# Screening of films with (111) faces that contain silver for a target work function

Target: a work function of 4.81 eV within 0.03 eV, among 12 films with (111) faces that contain silver. Each candidate was calculated individually with PBE using VASP.

The table below lists the mean nearest-neighbour distance of each candidate as known from earlier calculations.

| candidate | crystal structure | film | mean nearest-neighbour distance (Å) |
|---|---|---|---|
| Fe4Ag(111) | – | 8 Å, Ag at the surface | 2.4535 |
| In3Ag3Au2(111) | – | 10 Å, In at the surface | 2.9282 |
| AgAuBi(111) | – | 8 Å, Ag at the surface | 2.9209 |
| AlAg(111) | – | 10 Å, Al at the surface | 2.8477 |
| Ag2Sn(111) | – | 8 Å, Ag at the surface | 2.9660 |
| Zn3Ag3Au2(111) | – | 10 Å, Zn at the surface | 2.8302 |
| Co3Ag(111) | Cu3Au type | 4.3 Å | 2.4150 |
| NiAg3(111) | Cu3Au type | 6.9 Å | 2.7598 |
| Ag(111) | – | 10 Å, Ag at the surface | 2.9156 |
| In2Cd3Ag3(111) | – | 10 Å, Cd at the surface | 2.9861 |
| Ni3Ag2(111) | – | 10 Å, Ag at the surface | 2.4782 |
| AgSn(111) | – | 10 Å, Sn at the surface | 2.9336 |

The choice of candidates relied on earlier results for films with (111) faces that contain silver, in which the work function is mostly smaller where the mean nearest-neighbour distance is larger. Starting with AgSn(111), the work function comes out as 3.82 eV. Too low. Moving to a smaller mean nearest-neighbour distance, the next candidate is Co3Ag(111) (2.4150 Å), which yields 4.83 eV. This crystal meets the criterion, and the search stops here.